Among 15 films that contain gallium, one with a surface energy of 0.572 J/m² to within 0.050 J/m² is sought. Each candidate in turn is calculated with SevenNet-0+D3(BJ) in SevenNet 0.13.0.

The table below lists the mean nearest-neighbour distance of each candidate, taken from calculations made earlier.

```
candidate	crystal structure	film	mean nearest-neighbour distance (Å)
Al4GaSb2P3(11-20)	R3m	8.1 Å	2.4230
GaInAsP(11-20)	P3m1	8.1 Å	2.4347
Al2GaAsP2(010)	Imm2	3.9 Å	2.3276
AlGa3Sb2As2(11-20)	P3m1	8.4 Å	2.5022
GaIn4Sb3As2(010)	Cm	4.4 Å	2.6462
Ga5As3P2(11-20)	R3m	3.9 Å	2.3797
Ga2InAs3(010)	Imm2	6.1 Å	2.4747
Al2GaSb3(010)	Imm2	13.0 Å	2.6466
AlGa2Sb3(11-20)	P3m1	6.5 Å	2.6380
AlGaO3(11-20)	R3c	4.9 Å	1.8401
GaAlN2(110)	P4/mmm	4.1 Å	2.0326
GaPO4(100)	I-4	4.9 Å	1.5861
AlGa2N3(11-20)	P3m1	7.9 Å	1.8771
GaCuTe2(110)	I-42d	4.2 Å	2.5435
GaInO3(0001)	R-3	18.8 Å	1.9984
```

The choice of candidates rests on earlier results for films that contain gallium: in these, a larger mean nearest-neighbour distance usually comes with a lower surface energy.

The first candidate is GaPO4(100), whose surface energy comes out as 0.917 J/m². This is too high, so a crystal with a larger mean nearest-neighbour distance comes next: AlGaO3(11-20), with a mean nearest-neighbour distance of 1.8401 Å. It gives 1.772 J/m². The rule of thumb fails for AlGaO3(11-20), whose result lies further from the target. Other things besides the mean nearest-neighbour distance matter, and the search continues. Since the value is too high, AlGa2Sb3(11-20) is chosen next for its larger mean nearest-neighbour distance of 2.6380 Å. It yields 0.598 J/m². With this result the search is complete after three runs, and this crystal is the one sought.